**Finding the share of Zn replaced by Hg that gives Zn2TeS (P3m1) a chosen lattice parameter a**

The task is to find the share of Zn replaced by Hg at which Zn2TeS (P3m1) has a lattice parameter a of 4.217 Å, within 0.010 Å, using Stillinger-Weber in LAMMPS. The choice is limited to 0, 25, 50, 75 and 100 %, since runs are possible only there.

At 100 %, the first run gives 4.327 Å. At the first setting, which lies at one end of those available, the value is too high. It follows that the next candidate is 75 %. This run gives 4.265 Å. By a straight line through the last two points the target lies at about 56 %. The run at 50 %, nearest to it, gives 4.221 Å. This meets the target of 4.217 Å within the tolerance after three runs.